Among 11 crystals of space group Pm, one with a density of 4.73 g/cm³ within 0.20 g/cm³ is sought. Candidates are calculated one after the other with PET-MAD-S 1.6 using UPET. The mean atomic mass of each candidate is already known and is listed in the following table.

| candidate | mean atomic mass (u) |
|---|---|
| PdPt7Si7Ge | 108.83 |
| Ti2PdPtSi4 | 63.70 |
| Zn2Cd2TeS3 | 72.42 |
| Sc6Al3InN10 | 30.28 |
| In3Tl5C6 | 102.74 |
| ZrNb3Si4 | 60.29 |
| Ti2TaNbSi8 | 49.52 |
| Si7Ge9 | 53.14 |
| Sn2Pb2TeSeS2 | 115.31 |
| V2W2Si5Ge3 | 68.99 |
| Pd3PtGe4 | 100.61 |

Earlier results for crystals of space group Pm show that those with a higher mean atomic mass mostly also have a higher density. This tendency guides the choice of candidates here.

For V2W2Si5Ge3, the first crystal considered, the density comes out as 8.45 g/cm³. Since the result exceeds the target, the next candidate is chosen with a lower mean atomic mass. This is Sc6Al3InN10, with a mean atomic mass of 30.28 u, and its calculation yields 4.78 g/cm³. As this value is within the tolerance of the target, the search is concluded, and this crystal is the one sought.